At which biaxial strain in the (001) plane does SrSe (rock salt) have a volume per atom of 30.54 Å³, to within 0.20 Å³? We address this with PBEsol calculations in VASP. Calculations could be carried out at -3, -1.5, 0, +1.5 and +3 % and at no other settings.

At -3 %, the calculation yields 28.32 Å³. The result so far is too low. It is known that stretching a crystal usually gives it more volume. The next run therefore uses -1.5 %. It gives 29.08 Å³.

By a linear estimate, the target lies at roughly +1.4 %. The run is made at +1.5 %, the nearest available setting. It returns 30.63 Å³. The result falls within the tolerance. In total, the search took three runs.